### Setting the lattice parameter c of In3AsP2 (Cm) by variation of share of In replaced by Al

Calculations with MACE-MPA-0, performed in MACE, were used to establish at which share of In replaced by Al the lattice parameter c of In3AsP2 (Cm) came to 7.40 Å within a tolerance of 0.03 Å. Only the settings 0, 33.3, 66.7, 83.3 and 100 % were accessible to the calculations.

The search began at 33.3 %, where the result was 7.19 Å. This was lower than the target. A single result did not show in which direction to move, so the calculation was repeated at 83.3 %, which gave 6.91 Å. Since the previous step moved away from the target, the setting was changed to 0 %, on the opposite side. The result was 7.40 Å. This value satisfied the tolerance set for the target, and the search finished after three runs in total.